This search looks for the pressure that brings the change in volume per atom of InN (wurtzite) to -12.174 %, within 0.400 %, using MACE-MPA-0 in MACE. Possible settings: 5, 10, 15 and 20 GPa only.

The first run, at 15 GPa, gives -9.693 %. The value is above the target. A single run says nothing about direction, so 5 GPa is tried as well and gives -3.935 %.

Following a straight line through the last two runs, about 19.3 GPa should hit the target. At 20 GPa, the nearest setting available, the result is -11.923 %. This is within the tolerance, so the search ends.